I looked for one of 9 crystals of space group P3m1 that contain sulfur with a minimum direct gap of 0.908 eV within 0.040 eV, calculating the candidates one by one with PBE in CP2K 2026.2. The structures had already been relaxed with PBEsol before any of these calculations. The table below lists each candidate together with its mean atomic mass, known beforehand.

```
candidate,mean atomic mass (u)
Hg2Pb2SeS3,123.8
Mg6TeS5,36.1
Pb3TeSeS,143.4
CdZnS2,60.5
Zn5PbS6,60.5
Zn2CdS3,56.6
Pb6TeS5,127.6
ZnCd2Te2S,96.2
ZnCd2SeS2,72.2
```

For crystals of space group P3m1 that contain sulfur, previous results suggest that where the mean atomic mass is higher, the minimum direct gap is mostly smaller. I let that guide the search. Pb3TeSeS was calculated first and gave a minimum direct gap of 0.446 eV. Since the result is below the target, I picked Hg2Pb2SeS3, whose mean atomic mass is lower, at 123.8 u. It came out at 0.343 eV. Hg2Pb2SeS3 went the wrong way, contrary to the rule of thumb, which shows that the mean atomic mass is not the whole story. Being below the target, this pointed towards a lower mean atomic mass, so I took ZnCd2SeS2 next, with a mean atomic mass of 72.2 u, and got 0.711 eV. A straight line through the last two results puts the target at a mean atomic mass of about 44.6 u. Of those left, Mg6TeS5 comes nearest with 36.1 u, and it gave 0.920 eV. So this is the crystal in question, and the search ended after four runs.